I want to find the share of Ga replaced by Al at which GaAs (zinc blende) has a lattice parameter a of 5.670 Å, within 0.010 Å. For this I use GFN1-xTB in tblite. Keep in mind that the only settings I am able to compute are 0, 25, 50, 75 and 100 %.

My first calculation is at 25 %. It gives 5.720 Å.

That is too high, and a single run does not tell me which way to go, so I try 75 % next. This gives 5.624 Å.

A straight line through the last two runs reaches the target at about 51 %. The nearest setting available is 50 %, which gives 5.671 Å.

That is within the tolerance, so I stop here.